Search for the biaxial strain in the (010) plane that gives Ge3Se4O2 (P1) a target maximum zone-centre phonon frequency without LO shift

The question is at which biaxial strain in the (010) plane the maximum zone-centre phonon frequency without LO shift of Ge3Se4O2 (P1) reaches 744 cm⁻¹, within 1 cm⁻¹. Calculations with PBEsol in the unnamed plane-wave code answer it. Runs are possible only at the following settings: -2.4, -1.2, 0, +1.2 and +2.4 %.

At 0 %, the first run gives 752 cm⁻¹. The value is too high. A single run cannot show the direction. So a second run is made at +2.4 %, giving 744 cm⁻¹. The target of 744 cm⁻¹ is met within the tolerance. The search stops here.